## Picking a crystal by its minimum direct gap from crystals of space group Imm2 that contain oxygen

The question is which of 13 crystals of space group Imm2 that contain oxygen has a minimum direct gap of 2.98 eV, to within 0.10 eV. To answer it, we calculate the minimum direct gap candidate by candidate, using mBJ in VASP. A different method, r2SCAN, was used earlier to relax the crystal structures.

We already have the mean atomic mass for all candidates, as listed here:

\begin{tabular}{lr}
\hline
candidate & mean atomic mass (u) \\
\hline
Si2SnCO8 & 26.24 \\
SiGe2SnO8 & 35.00 \\
MgZn2O3 & 33.84 \\
Mg4Cd3O7 & 39.03 \\
Ti2SiGeO8 & 27.04 \\
In4AgAu3O8 & 80.38 \\
Mg2Zn3O5 & 32.47 \\
Al4AgAu3O8 & 58.42 \\
Si2GeSnO8 & 31.29 \\
AgAu3Bi4O8 & 103.92 \\
HfSi2SnO8 & 40.11 \\
LaSc3O6 & 36.98 \\
Si2SnPbO8 & 42.51 \\
\hline
\end{tabular}

Earlier results tell us something useful about crystals of space group Imm2 that contain oxygen: when the mean atomic mass is higher, the minimum direct gap is mostly smaller. This guides which candidate we pick. First we calculate MgZn2O3 and get a minimum direct gap of 3.28 eV. To bring the value down, we go to a crystal with a higher mean atomic mass: Mg4Cd3O7, at 39.03 u. This gives 2.98 eV. This crystal meets the target of 2.98 eV, so no more candidates need to be checked. In total the search took two runs.